Using PET-MAD-S 1.6 in UPET 0.3.1, we look for the pressure that gives CaGa5 (F-43m) a volume per atom of 19.16 Å³, within 0.07 Å³. For this question the available settings are 0, 0.5, 1 and 2 GPa, and the answer must be drawn from among them.

We begin at 0 GPa and obtain 19.71 Å³. It helps here to recall that pressure lowers the volume per atom. The value obtained so far is too high, so the next run uses 0.5 GPa, on the side this indicates, and yields 19.50 Å³.

A straight line through the last two runs reaches the target at about 1.31 GPa. The nearest setting available is 1 GPa, which gives 19.31 Å³. We moved the right way, though not far enough, and so continue to 2 GPa, which yields 18.95 Å³. The available settings do not allow the target of 19.16 Å³ to be met within the tolerance. The two neighbouring settings 1 GPa and 2 GPa bracket it, and 1 GPa comes nearer, with 19.31 Å³. A straight line between their results meets the target at about 1.42 GPa.